The task was to set the biaxial strain in the (001) plane so that Ga2O3 (C2/m) had a volume per atom of 10.30 Å³, within 0.02 Å³. Calculations with PBEsol in VASP 6.6.1 answered it. The answer had to come from runs at -3, -2, -1 and 0 %. Those were the only settings allowed.

The search began at 0 %, which gave 10.58 Å³. Stretching a crystal usually gives it more volume. The value so far was too high, so this fixed the side to search. We ran -1 % and obtained 10.44 Å³.

The linear estimate from the last two runs was about -2.0 %. The nearest setting we could use was -2 %. There the value was 10.30 Å³. This lay within the tolerance of the target, so we stopped.

The table shows each run in turn, from the first to the last.

| strain (%) | volume per atom (Å³) |
|---|---|
| 0 | 10.58 |
| -1 | 10.44 |
| -2 | 10.30 |